For GaN (wurtzite) we seek the biaxial strain in the (0001) plane that brings its elastic constant C13 to 110 GPa, allowing a tolerance of 1 GPa. The calculations are run with PBEsol in Quantum ESPRESSO. Runs are available at -2.25, -1.5, -0.75 and 0 % only, so the answer must be sought among these settings.

Starting at 0 %, the result is 94 GPa. With the first run made at a limit of the range and its value too low, settings on only one side are left for consideration. −0.75 % is selected next. The result is 99 GPa. The straight line through the last pair of points crosses the target at about −2.40 %, so the next run is at −2.25 %, the nearest setting. It yields 110 GPa. We are within the tolerance, so the search is complete.